This part searches for a value of the strain along [0001] under uniaxial stress that brings the minimum direct gap of InSb (wurtzite) to 0.24 eV. Results within 0.01 eV count as a match. The method is HSE12s, and the program is VASP. The set of possible settings is -2.4, -1.2, 0, +1.2 and +2.4 %, and no others can be run.

A first run is made at 0 %. It gives 0.40 eV.

This value is too high. One run does not show which way to go. So a second run is made at -2.4 %. It gives 0.51 eV.

A straight line through the last two runs reaches the target at about +3.5 %. The nearest available setting is +2.4 %. It gives 0.24 eV.

This value is close enough to 0.24 eV. No further runs are needed.